### Search among crystals that contain cadmium for a crystal with a specified effective electron mass

To identify a crystal with an effective electron mass of 0.071 mₑ (tolerance 0.009 mₑ) among 11 crystals that contain cadmium, PBE calculations were run in VASP 6.6.1 for one candidate at a time.

For each candidate, the band gap was already available from earlier calculations and is listed here.

```json
[
  {"candidate": "ZnCdSnO4", "structure": "Pmma", "band gap (eV)": 0.38},
  {"candidate": "Zn4CdSe4S", "structure": "Imm2", "band gap (eV)": 1.09},
  {"candidate": "Mg2Cd4SeS5", "structure": "P3m1", "band gap (eV)": 1.45},
  {"candidate": "Mg4CdSe4S", "structure": "Imm2", "band gap (eV)": 2.16},
  {"candidate": "ZnCd3S4", "structure": "P-43m", "band gap (eV)": 1.20},
  {"candidate": "MgZn2CdS4", "structure": "P-42m", "band gap (eV)": 1.97},
  {"candidate": "HfCdSi2O7", "structure": "C2", "band gap (eV)": 3.63},
  {"candidate": "CdAs2O6", "structure": "P-31m", "band gap (eV)": 1.91},
  {"candidate": "Zn2CdSnTe2Se2", "structure": "Cmm2", "band gap (eV)": 0.39},
  {"candidate": "Zn3CdS4", "structure": "Amm2", "band gap (eV)": 1.56},
  {"candidate": "Cd7Te2Se2S3", "structure": "Imm2", "band gap (eV)": 0.35}
]
```

Candidates were selected using the trend found earlier for crystals that contain cadmium: a larger band gap mostly came with a larger effective electron mass.

The search began with Zn3CdS4, which gave 0.155 mₑ.

Since the value exceeded the target, the next candidate had a smaller band gap. This was Zn4CdSe4S (1.09 eV), which gave 0.094 mₑ.

As the last result was too high, the search moved to a smaller band gap and took Zn2CdSnTe2Se2 (0.39 eV), giving 0.320 mₑ.

The rule of thumb failed for Zn2CdSnTe2Se2, whose result lay further from the target. The band gap alone was therefore not decisive, and the search went on. Since the value exceeded the target, the next candidate had a smaller band gap. This was Cd7Te2Se2S3 (0.35 eV), which gave 0.065 mₑ.

This crystal was therefore the one sought, and the search ended.